**Finding the thickness of a film with (11-20) faces at which B2PN (P3m1) has the desired ionisation energy**

The aim is to find the thickness of a film with (11-20) faces at which the ionisation energy of B2PN (P3m1) comes to 5.073 eV, within 0.040 eV. Calculations with HSE06@PBE in GPAW are used for this. Before these calculations, the structures were relaxed with PBE, which is not the method used here. The runs are restricted to the settings 4.3, 5.8, 7.2 and 8.7 Å. Intermediate values cannot be computed.

The first run, at 4.3 Å, gives 5.905 eV. The first value, obtained at the extreme setting, exceeds the target. Only one side is left open, and the next run, with 5.8 Å, gives 5.711 eV. Going further in the same direction, to 7.2 Å, gives 5.281 eV. The last step did not go far enough. Continuing to 8.7 Å gives 5.082 eV. This agrees with the target of 5.073 eV within the tolerance. The search stops.